This memo tracks a search on Si13Ge (Cm). The biaxial strain in the (001) plane is varied until the density is 2.671 g/cm³ within 0.008 g/cm³. All runs use PBEsol in VASP. The run grid is fixed at -4.5, -3, -1.5 and 0 %. Points between these settings cannot be run.

First run, at 0 %: 2.566 g/cm³. The last result was too low. The next step follows because stretching a crystal usually lowers its density. It is −1.5 %, which gives 2.619 g/cm³. A linear estimate puts the target near −3.0 %. The run at −3 %, the nearest available, gives 2.672 g/cm³. That meets the target of 2.671 g/cm³ within the tolerance. No further runs are needed.